Calculations with PBE+D3(BJ) in GPAW are carried out on 9 point defects in crystals that contain chlorine, one at a time, to find one with a defect formation energy of 0.76 eV, within 0.10 eV.

For all candidates, the maximum shift of a host atom has already been calculated. The values are collected below.

| candidate | crystal structure | defect | max. shift of a host atom (Å) |
|---|---|---|---|
| Li2Mo6P3Cl3 | Pm | Cl-on-Mo antisite (site 2 of 6), cell of 28 atoms | 0.51 |
| MgZnCl4 | P2/m | Zn vacancy, cell of 23 atoms | 0.32 |
| NbS2Cl2 | C2/m | S vacancy (site 1 of 2), cell of 29 atoms | 1.09 |
| HfTiCl8 | P2 | Cl vacancy (site 4 of 4), cell of 29 atoms | 0.32 |
| BiSCl | Pnma | Cl vacancy, cell of 23 atoms | 0.10 |
| CuBiSCl2 | Cmcm | Bi-on-S antisite, cell of 30 atoms | 0.80 |
| WMoP2Cl2 | P3m1 | P vacancy (next to 3 W), cell of 23 atoms | 0.04 |
| TiAsCl | P3m1 | As vacancy, +1% biaxial strain in the (0001) plane, cell of 26 atoms | 0.40 |
| Nb3Cl8 | P-3m1 | Cl vacancy (site 4 of 4), cell of 43 atoms | 0.11 |

For point defects in crystals that contain chlorine, previous results indicate that the defect formation energy is mostly lower where the maximum shift of a host atom is larger. The next candidate is chosen on this basis.

For the P vacancy in WMoP2Cl2, the first crystal considered, the calculation gives 2.76 eV. Since the result exceeds the target, the next candidate should have a larger maximum shift of a host atom. The Cl-on-Mo antisite in Li2Mo6P3Cl3, at 0.51 Å, is selected and yields 1.39 eV. From the last two results, a linear estimate indicates a maximum shift of a host atom of approximately 0.73 Å. The next candidate is therefore the Bi-on-S antisite in CuBiSCl2 (0.80 Å), with the result 2.32 eV. For the Bi-on-S antisite in CuBiSCl2, the value departs from the target rather than approaching it. This indicates that other factors besides the maximum shift of a host atom play a role. The search goes on. As the result is too high, a candidate with a larger maximum shift of a host atom is taken next. For the S vacancy in NbS2Cl2 (1.09 Å), the calculation gives 0.83 eV. The S vacancy in NbS2Cl2 meets the target with 0.83 eV, after four runs.